At which share of Ni replaced by Co does NiPt4 (I4/m) have a mean nearest-neighbour distance of 2.7084 Å, within 0.0006 Å? To find out, we run r2SCAN calculations in VASP at several settings. Calculations are available only at 0, 33.3, 66.7 and 100 %, so the answer has to be chosen from among these settings.

A first calculation at 66.7 % yields 2.7137 Å. That lies above the target. To learn which way to move, we add a run at 0 %, which gives 2.7083 Å. That is close enough to the target, and the search is complete after two runs. By interpolation between the runs, the exact target of 2.7084 Å corresponds to about 1.2 %.